### Matching a wanted ionisation energy within a set of films that contain oxygen

Which of 9 films that contain oxygen has an ionisation energy of 6.31 eV, within 0.09 eV? We calculate the ionisation energy for one candidate at a time, with PBE+rVV10L in VASP 6.6.1. The crystal structures were relaxed beforehand with PBEsol.

The table shows the band gap for each candidate. These values come from earlier calculations.

| candidate | crystal structure | film | band gap (eV) |
|---|---|---|---|
| Cu2O(111) | Pn-3m | 9.8 Å | 0.54 |
| ZnO(10-10) | wurtzite | 11.2 Å | 0.86 |
| LiInO2(100) | I4_1/amd | 6.5 Å | 1.85 |
| ZrGeO4(001) | I4_1/a | 10.5 Å | 3.85 |
| CoSbO4(110) | Imma | 8.4 Å | 0.69 |
| MgGeO3(0001) | R-3 | 18.3 Å | 3.77 |
| SrMg4PbC2O2(11-20) | – | 8 Å, Pb at the surface | 0.53 |
| GeO2(001) | rutile | 8.7 Å | 0.63 |
| MgTiBi2O6(11-20) | R-3 | 11.3 Å | 1.97 |

The band gap helps us here. In earlier results for films that contain oxygen, crystals with a larger band gap mostly also had a higher ionisation energy.

The search begins with LiInO2(100), which gives 5.46 eV.

The result is too low. A crystal with a larger band gap should help. We choose MgGeO3(0001), at 3.77 eV, and get 5.83 eV.

This lies below the target. So we move to a larger band gap. ZrGeO4(001) has 3.85 eV and gives 7.54 eV.

After three runs, the search stops. The results and the search rule point to a band gap between 3.77 eV and 3.85 eV. None of the remaining candidates lies there. The nearest value came from MgGeO3(0001): 5.83 eV.